The task is to find the strain along [0001] under uniaxial stress at which the band gap of Al3AsP2 (P3m1) reaches 1.691 eV, within 0.005 eV. We answer it with MS2 calculations in GPAW. Calculations are available only at -1.5, -0.75, 0, +0.75 and +1.5 %, so the answer has to be chosen from among these settings.

The first run, at 0 %, gives 1.715 eV. Since the result is too high and a single point gives no direction, a second run at -0.75 % is needed. It yields 1.738 eV. Taking the last two runs as points on a straight line puts the target at roughly +0.78 %. Running at +0.75 %, as near to that as the settings allow, gives 1.688 eV. With this result inside the tolerance, the search is finished.